The question is which biaxial strain in the (001) plane brings the strain normal to the plane of KLaTi2O6 (Amm2) to 1.021 %, within 0.100 %. Calculations with PET-MAD-S 1.6 in UPET answer it. The available settings are -2, -1, +1 and +2 %. No others can be run.

Starting at −1 % yields 0.645 %. The value so far is too low. It is known that a crystal that is stretched in a plane usually gets thinner across it. This points to −2 %. The run there gave 1.287 %. No setting meets the target. The neighbouring settings −2 % and −1 % bracket 1.021 %. Neither result is within the tolerance. The closer one is −2 %, at 1.287 %. A straight line between the two reaches 1.021 % at about −1.6 %.